**The strain along [001] under uniaxial stress at which Fe4Co5Pt (Cmmm) reaches a target uniaxial stress**

Runs with EAM in LAMMPS are used to find the strain along [001] under uniaxial stress at which Fe4Co5Pt (Cmmm) has a uniaxial stress of −0.959 GPa, to within 0.200 GPa. Calculations are available only at the following settings: -1, -0.5, +0.5 and +1 %.

The first run, at +1 %, gives 1.769 GPa. The next run uses +0.5 % and gives 0.877 GPa. This choice follows from the value so far being too high, since more stretching needs more tensile stress.

On a straight line through the two latest runs, the target falls at about −0.53 %. At −0.5 %, the nearest setting, the value is −0.861 GPa. This is within the tolerance, and the search ends after three runs.